Finding a given minimum direct gap among crystals that contain scandium

Which of 13 crystals that contain scandium has a minimum direct gap of 0.65 eV, within 0.10 eV? The minimum direct gap is calculated with rev-vdW-DF2 in CP2K, one candidate at a time.

Below are the candidates with their formation energy, taken from earlier calculations.

\begin{tabular}{lrr}
\hline
candidate & structure & formation energy (eV/atom) \\
\hline
Sc3Al2InN6 & P31m & -1.4609 \\
ScGe2SbTe5 & P3m1 & -0.4459 \\
YSc2Al2N5 & C2/m & -1.6992 \\
ScGeBiTe4 & R3m & -0.5590 \\
ScAl4InN6 & Cm & -1.3918 \\
ScSbTeSe2 & R3m & -0.9446 \\
ScAl4GaN6 & Cm & -1.4824 \\
Sc2Al2GaN5 & C2/m & -1.4202 \\
ScGe2SbTe5 & Cm & -0.3871 \\
Sc2GeTe4 & I-4m2 & -0.9292 \\
ScGe2SbS5 & P3m1 & -0.8627 \\
ScGe2SbSe5 & P3m1 & -0.6854 \\
ScAlN2 & R-3m & -1.7599 \\
\hline
\end{tabular}

The choice is guided by earlier results. For crystals that contain scandium, a higher formation energy mostly means a smaller minimum direct gap. The search begins with YSc2Al2N5. The result is 1.55 eV. Since the result is too high, the next choice is Sc2Al2GaN5, with a higher formation energy of -1.4202 eV/atom. The calculation gives 1.59 eV. The result for Sc2Al2GaN5 moved away from the target, against the rule of thumb. So the formation energy is not all that counts. The search continues. Since the result is too high, the next choice is ScSbTeSe2, with a higher formation energy of -0.9446 eV/atom. The calculation gives 0.71 eV. Its result meets the target of 0.65 eV. This crystal is the answer.